This section follows a search for the share of Nb replaced by V that brings the mean nearest-neighbour distance of NbFeSb (half-Heusler) to 2.55 Å, with a tolerance of 0.01 Å, based on PBEsol runs in VASP. Runs are available at 0, 25, 50, 75 and 100 % and at no other settings, which means the setting in question can only be one of these.

At 50 %, the first value obtained is 2.51 Å. Being too low, this value calls for a second run to settle the direction, made at 25 % and giving 2.53 Å. The change went the right way but fell short, and a run further along, at 0 %, yields 2.55 Å. The result is within the tolerance of the target, which concludes the search.